### On the choice of thickness of a film with (001) faces that gives NaCl (rock salt) a desired mean nearest-neighbour distance

For NaCl (rock salt), the aim is to find the thickness of a film with (001) faces at which the mean nearest-neighbour distance comes to 2.780 Å within 0.001 Å. Calculations with PET-OMAD-S, carried out in UPET, settle the matter. Runs are possible at no settings other than 5.6, 8.4, 11.2 and 14 Å, so the question can be answered only to within the spacing of this set.

Starting at 5.6 Å, one obtains 2.763 Å. The search began at an end of the available settings, where the result proved too low. With every remaining option on the opposite side, the natural next step was 11.2 Å, and it produced 2.781 Å. With this value inside the tolerance, the search comes to an end.